### Search among films that contain cobalt for a wanted net spin moment per atom

Target net spin moment per atom 0.60 μB, tolerance 0.07 μB, among 14 films that contain cobalt. Calculations one candidate at a time, PBEsol in SIESTA 5.4.2.

Density of states near the Fermi level of each candidate, from earlier calculations:

```
candidate,crystal structure,film,DOS within 0.2 eV of the Fermi level (states/eV per atom)
Co3Ge2(11-20),P-6m2,3.9 Å,1.29
MnCo(110),CsCl type,4.0 Å,1.55
FeCoNi(11-20),P3m1,4.9 Å,1.23
CoNiPd2(110),Pmm2,8.5 Å,1.19
CoNiCu(11-20),P3m1,3.7 Å,1.33
Co3Si2(11-20),P-6m2,3.8 Å,1.03
CoCuAg2(100),Ama2,6.5 Å,1.12
LaCoCuGe2(100),I-4m2,6.2 Å,0.69
FeCoPd(110),I4mm,9.7 Å,1.05
CaCoNiP2(100),I-4m2,3.8 Å,0.71
CoRu(11-20),R-3m,3.9 Å,1.89
Fe2CoAu(110),Pmmm,8.5 Å,0.97
NaCoO2(010),Pmmn,8.6 Å,0.51
MnCoGe(11-20),P6_3/mmc,4.0 Å,0.97
```

Guide for the search: in films that contain cobalt, earlier results pair a higher density of states near the Fermi level mostly with a larger net spin moment per atom.

1. The first candidate, LaCoCuGe2(100), gives 0.00 μB.
2. Being below the target, this result points to a crystal with a higher density of states near the Fermi level. Co3Si2(11-20), whose density of states near the Fermi level is 1.03 states/eV per atom, gives 0.34 μB.
3. A straight line through the last two results puts the target at a density of states near the Fermi level of about 1.29 states/eV per atom. Nearest among those left: Co3Ge2(11-20) (1.29 states/eV per atom), giving 0.61 μB.

This crystal meets the target within tolerance, found after three runs. End of search.